For Zn3SnTe4 (P4/mmm), the pressure is sought at which the volume per atom equals 25.323 Å³, with a tolerance of 0.090 Å³. The values are obtained from calculations with PBE in VASP. Calculations can be performed only at the following settings: 0, 1, 2 and 4 GPa.

An initial calculation at 0 GPa yields 26.273 Å³.

It is known that pressure lowers the volume per atom. As the value at this stage is too high, the search proceeds to 1 GPa, which gives 25.764 Å³.

According to a linear estimate from the last two runs, the target lies at about 1.9 GPa. The calculation is carried out at 2 GPa, the nearest available setting, and produces 25.311 Å³.

The run at 2 GPa, giving 25.311 Å³, satisfies the target of 25.323 Å³ after three runs.

The complete set of runs is given in the table below, in chronological order.

| pressure (GPa) | volume per atom (Å³) |
|---|---|
| 0 | 26.273 |
| 1 | 25.764 |
| 2 | 25.311 |